Which of 13 crystals of space group P4/mmm has a volume per atom of 12.384 Å³, within 0.600 Å³? We calculate the volume per atom candidate by candidate with PBEsol in VASP. Each candidate comes with a known mean atomic mass, as listed here:

| candidate | mean atomic mass (u) |
|---|---|
| TaRuPb2O6 | 79 |
| Li5HfAs2N | 42 |
| RbVO2 | 42 |
| AlCdS2F | 45 |
| TiAlRu2 | 69 |
| Sn2TeSe | 111 |
| PtRhMo6 | 109 |
| InAg2Sb | 113 |
| ZnSiBi2 | 128 |
| CuAgBr2 | 83 |
| Cs2SnPbBrCl5 | 85 |
| AlSnS2F | 46 |
| Co2PtRuSi8 | 53 |

Earlier results for crystals of space group P4/mmm show that those with a higher mean atomic mass mostly have a larger volume per atom. This guides the choice of the next candidate.

For ZnSiBi2, the first candidate, we obtain a volume per atom of 23.156 Å³. The result lies above the target. We move to a lower mean atomic mass and choose TaRuPb2O6 (79 u), which yields 12.747 Å³. That is within the tolerance, so the search has found its crystal.